The goal is a band gap of 1.12 eV, within 0.06 eV, and the candidates are 12 crystals of space group P-4m2. Calculations with r2SCAN+D3(BJ) in GPAW 26.7.0 are done for one candidate at a time. The calculations were performed on crystal structures previously relaxed with PBEsol. The following table gives the mean atomic mass of every candidate. These values are known beforehand.

```
candidate    mean atomic mass (u)
Cd2TeSe                       108
In2SbAs                       107
Zn4Se3S                        66
Cu2IBr                         83
Zn2TeSe                        84
Ga2AsP                         61
Hg2TeSe                       152
HgZnTe2                       130
Al2BiSb                        96
Al3GaSb2As2                    68
ZnCdO2                         52
Ga2SbAs                        84
```

Among crystals of space group P-4m2, a higher mean atomic mass has mostly gone together with a smaller band gap in earlier results, and the search uses this to choose the next candidate. Starting with Zn4Se3S, the calculated band gap is 2.08 eV. This is too high, so the next candidate has a higher mean atomic mass: Cd2TeSe, whose mean atomic mass is 108 u. It gives 0.97 eV. From the last two results, a straight line reaches the target at a mean atomic mass of roughly 102 u. The remaining candidate closest to this is In2SbAs, at 107 u, and it gives 0.00 eV. With In2SbAs, the value moved away from the target despite the rule of thumb, so the mean atomic mass is not the whole story. The search carries on from here. Since the value is too low, the next choice is Al3GaSb2As2, with a lower mean atomic mass of 68 u. The result is 1.26 eV. That is too high. A candidate with a higher mean atomic mass is needed, so Cu2IBr (83 u) comes next and gives 1.28 eV. Contrary to the rule of thumb, Cu2IBr moved the result further from the target. This shows that the mean atomic mass is not all that matters. We continue. Since the value is too high, the next choice is Al2BiSb, with a higher mean atomic mass of 96 u. The result is 1.08 eV. This crystal meets the requirement, and the search ends here.